Matching a target formation energy among crystals that contain magnesium

Here we search 13 crystals that contain magnesium for a formation energy of -2.4224 eV/atom, to within 0.0800 eV/atom. Each candidate is calculated in turn with MACE-MPA-0, using MACE.

For every candidate, earlier calculations provide the volume per atom, listed below.

```
candidate     structure  volume per atom (Å³)
BaMgPCl          P4/nmm                 26.76
Mg4SiPbO8         F-43m                 11.14
MgZn2TeSe2       Cmc2_1                 26.93
Mg4TeS3            Amm2                 25.91
Mg3ZnO4           P-6m2                 11.39
Sr3CaMg8           P3m1                 30.66
MgZn5Se6           P3m1                 24.32
Mg2ZnHgTe2S2       Fmm2                 28.63
Ba2MgAs2         Cmc2_1                 33.30
Mg2ZnPbTe4          R3m                 36.34
SrMgTe2            R-3m                 31.70
SrMgO4             I422                 11.95
MgSnPb2Te4         P2/m                 32.64
```

Among crystals that contain magnesium, a larger volume per atom has mostly gone with a higher formation energy in earlier results. That is used here to pick candidates. For the first candidate, Mg4TeS3, the calculated formation energy is -1.2349 eV/atom. The result is above the target. Moving to a smaller volume per atom, we try Mg3ZnO4 (11.39 Å³), which gives -2.4667 eV/atom. That matches -2.4224 eV/atom closely enough, so this crystal is the one.